The question here was which of the 17 crystals that contain nickel reaches a maximum zone-centre phonon frequency without LO shift of 400 cm⁻¹ to within 8 cm⁻¹. I used MACE-MPA-0 in MACE and calculated the candidates one after the other.

The table below lists the mean nearest-neighbour distance of each candidate, taken from earlier calculations.

| candidate | structure | mean nearest-neighbour distance (Å) |
|---|---|---|
| CoNi2 | CdI2 type | 2.482 |
| Fe4CoNi4Pt | Pm | 2.518 |
| CoNiB2 | C2/m | 1.955 |
| Ti2NiMoSi4 | Pm | 2.374 |
| MnFeCo2Ni4 | P-4m2 | 2.500 |
| NiIrSi2 | Pmc2_1 | 2.333 |
| Ni2CuIr | Pmmm | 2.576 |
| Zr7NiSi8 | Pm | 2.552 |
| Al3CoNi | Imm2 | 2.397 |
| SrNiWAs2 | I-4m2 | 2.648 |
| NiCuSn | I4mm | 2.611 |
| FeCo2Ni2Pt3 | P4mm | 2.587 |
| TiFe3NiPt | Amm2 | 2.589 |
| Co6NiPd | Pmm2 | 2.471 |
| MnFe2Ni9 | Cmmm | 2.490 |
| TiAl2Ni | Heusler | 2.615 |
| Ni2SiGe | Pmm2 | 2.374 |

My choice was guided by a trend in earlier results for crystals that contain nickel: those with a larger mean nearest-neighbour distance mostly have a lower maximum zone-centre phonon frequency without LO shift.

For Ni2SiGe, the first candidate, I got a maximum zone-centre phonon frequency without LO shift of 323 cm⁻¹. To bring the result up, I went to NiIrSi2, which has a smaller mean nearest-neighbour distance (2.333 Å). Its result was 403 cm⁻¹. That meets the target of 400 cm⁻¹ within the tolerance, so this is the crystal I wanted, found after two runs.